## Finding the right biaxial strain in the (0001) plane for a target density in TaN (WC type)

For TaN (WC type), I searched for the biaxial strain in the (0001) plane that sets its density to 15.59 g/cm³, within 0.06 g/cm³, using PBEsol in VASP 6.6.1. The settings available to me were limited to -4.5, -3, -1.5 and 0 %.

At −4.5 %, the result is 16.34 g/cm³. So far the value was too high. It is well established that stretching a crystal usually lowers its density, so the next setting to try was −1.5 %, and it gave 15.57 g/cm³.

That is close enough to the target of 15.59 g/cm³, so the search ends after two runs. An interpolation between the runs suggests that exactly 15.59 g/cm³ is reached near −1.58 %.